# Finding the biaxial strain in its plane that gives WSeS (single layer) a target mean nearest-neighbour distance

The mean nearest-neighbour distance of WSeS (single layer) depends on the biaxial strain in its plane, and the task is to find the setting at which it equals 2.4799 Å within 0.0030 Å. All calculations use Stillinger-Weber in LAMMPS. It should be kept in mind that the runs are restricted to the settings -1.5, 0, +1.5 and +3 %.

The initial run is made at 0 % and gives 2.4411 Å. Stretching a crystal usually moves its atoms apart, as is known from physics. With the current value too low, this fixes the side on which the next setting lies, and +1.5 % was therefore run. Its result was 2.4614 Å. A linear estimate from the last two points puts the target at roughly +2.9 %. The next run is therefore made at +3 %, the nearest available setting, and gives 2.4815 Å. This is within the tolerance, and the search ends here after three runs.